The aim is to find the pressure at which the density of MoB (I4_1/amd) reaches 8.977 g/cm³, within 0.008 g/cm³. This is determined by calculations with LDA in the unnamed code. The set of admissible settings is restricted to 0, 2, 4 and 6 GPa.

At 6 GPa, the starting point, the calculation returns 9.024 g/cm³. At this stage the result is too high. It is known that pressure raises the density. The search therefore moves to 4 GPa, where the calculated value is 8.974 g/cm³. The result matches the target within the tolerance, and the workflow stops after two runs. From the runs on either side, the setting that gives exactly 8.977 g/cm³ is estimated by interpolation to be about 4.12 GPa.